### Tuning the volume per atom of InSb (wurtzite) by strain along [0001] under uniaxial stress

Goal: a volume per atom of 33.739 Å³ for InSb (wurtzite), within 0.040 Å³, set by strain along [0001] under uniaxial stress. All runs are LDA calculations in SIESTA. Permitted settings for the runs are -2.4, -1.2, 0, +1.2 and +2.4 %. Intermediate values are not available.

The first run, at −2.4 %, gives 33.552 Å³.
The value is too low. Since stretching a crystal usually gives it more volume, the next run uses 0 %, which gives 33.974 Å³.
A linear estimate from the last two runs puts the target at about −1.3 %. The run at −1.2 %, the closest setting, gives 33.753 Å³.
The result lies within the tolerance, and no further runs are needed.